Target: a transverse speed of sound of 2.77 km/s for Al8In2Sb5P5 (Cm), within 0.02 km/s. Setting to vary: share of Sb replaced by As. Each value is calculated with MACE-MPA-0 in MACE. The setting is limited to a fixed set. It can take 20, 60, 80 and 100 %, and nothing in between.

Starting at 100 % gives 3.21 km/s. The first run used the setting at one end of the range, and its value came out too high. Only settings on one side remain, so 80 % is next. It gives 3.10 km/s. The last two runs define a straight line. It meets the target at roughly 20 %. At 20 %, the nearest setting, we get 2.78 km/s. The tolerance is met, and no further run is needed.